Adjusting pressure to reach a target lattice parameter a in AlRuBi2O6 (Fm-3m)

For AlRuBi2O6 (Fm-3m), the question is which pressure gives a lattice parameter a of 7.6384 Å, with a tolerance of 0.0050 Å. The runs use PBEsol in VASP. Calculations are available only at 0, 2, 4, 6 and 8 GPa.

The search begins at 0 GPa, which gives 7.6868 Å. The value found up to this point is too high. Pressure usually shortens the lattice parameters, so the search moves to 2 GPa, where the result is 7.6621 Å. A linear estimate from the two latest runs gives about 3.9 GPa. Running at 4 GPa, the closest available setting, yields 7.6386 Å. Since the value is now within the tolerance, no further runs are needed. The search took three runs in all.

The table below lists all of these runs in the order in which they were made.

| pressure (GPa) | a (Å) |
|---|---|
| 0 | 7.6868 |
| 2 | 7.6621 |
| 4 | 7.6386 |